We search 14 crystals of three elements for a minimum direct gap of 1.9 eV, within 0.1 eV, running HSE06@PBE in GPAW 26.7.0 for one candidate at a time. All structures used here come from a prior relaxation with PBEsol. The mean atomic masses of all candidates are available beforehand and listed here:

```
candidate,structure,mean atomic mass (u)
Pb4SeS3,Cmmm,125.5
HfSi3O8,C2,32.6
BiAsO4,I-4,58.0
InAlSb2,Pmn2_1,96.3
SrZn2As2,P-3m1,73.6
SrAl2Te4,I422,93.1
AgSbS2,R-3,73.4
SnCO4,P2_1,32.5
Sn2Sb2O7,P2_1/c,53.9
HfSnO4,P2_1/c,60.2
Zn2CdTe3,I-4m2,104.3
Al3AsP2,P3m1,36.3
GeTeO4,Cmmm,44.0
SiGe3O8,Immm,31.2
```

The choice is guided by earlier results for crystals of three elements, where a higher mean atomic mass mostly went along with a smaller minimum direct gap.

Candidate one: Pb4SeS3. Result: 0.6 eV.

Because the result is too low, Zn2CdTe3 is calculated next. Its mean atomic mass of 104.3 u is lower, and it yields 1.9 eV.

That matches the target within the tolerance. This crystal is the one we were looking for.